We want the biaxial strain in the (010) plane at which the band gap of Sc3Zn2InO8 (Cm) reaches 2.235 eV, within 0.005 eV. PBE calculations in Quantum ESPRESSO answer this. Our data set gives results at 0, +0.5, +1 and +1.5 % only.

We start at 0 %. The result is 2.261 eV. The first run used a setting at one end of the range and gave a value that is too high. Only settings on one side remain. The next run therefore uses +1 %, which gives 2.194 eV. We draw a straight line through the last two results. It hits the target near +0.39 %. We run at +0.5 %, the closest setting, and get 2.235 eV. We are within the tolerance now, and the search stops after three runs.

The table lists every run above in the order it was made.

| strain (%) | band gap (eV) |
|---|---|
| 0 | 2.261 |
| 1 | 2.194 |
| 0.5 | 2.235 |